# The biaxial strain in the (001) plane required for a target minimum direct gap of Ge8Se7S (Pm)

Calculations with PBE in CP2K are used to find the biaxial strain in the (001) plane that brings the minimum direct gap of Ge8Se7S (Pm) to 0.41 eV, within 0.03 eV. The geometries used here had been relaxed with rev-vdW-DF2. Calculations are available only at the following settings: -1.5, 0, +1.5 and +3 %.

The run at 0 % comes first and gives 0.71 eV.

This is too high, and one run does not show which way to go. A second run at -1.5 % gives 0.42 eV. This is within the tolerance, which ends the search after two runs.